**Finding the biaxial strain in the (001) plane that gives NiPtS2 (Pmmm) the wanted in-plane stress**

The question is simple to state: what biaxial strain in the (001) plane gives NiPtS2 (Pmmm) an in-plane stress of -3.221 GPa, to within 0.500 GPa? Calculations with PBEsol in VASP provide the answer. I can only run the calculation at the following settings: -3, -1.5, +1.5 and +3 %.

I begin at -1.5 %, which gives -2.368 GPa. My result is too high at this point. Since more stretching needs more tensile stress, the next setting should be -3 %. It gives -4.784 GPa. No setting meets the tolerance. The target of -3.221 GPa lies between the results for -3 % and -1.5 %, which are neighbours, but neither is close enough. The closest is -1.5 %, with -2.368 GPa. A straight line between the two results reaches the target at about -2.0 %.